## Finding the pressure that gives HfTiO4 (R-3m) a chosen minimum direct gap

Task: find the pressure at which HfTiO4 (R-3m) has a minimum direct gap of 1.93 eV, give or take 0.01 eV. Each run uses PBEsol in CP2K. Calculations can be run at 0, 5, 10, 15 and 20 GPa, and at no other setting.

The first run is at 0 GPa. It gives 1.88 eV. Starting at an extreme setting gave a value that was too low. Only one direction is now open. The next run uses 5 GPa and returns 1.92 eV. This meets the target of 1.93 eV. We stop here.